The question was at which biaxial strain in the (001) plane the density of CaSn3 (Cu3Au type) came to 6.58 g/cm³, within 0.01 g/cm³. This was answered by LDA calculations in SIESTA. The runs were limited to -0.75, 0, +0.75 and +1.5 %. No other settings were possible.

The first run, at 0 %, gave 6.53 g/cm³. So far the result was too low. It is known that stretching a crystal usually lowers its density. On that basis -0.75 % was chosen next. It gave 6.58 g/cm³. That met the target within the tolerance. The search was closed after two runs.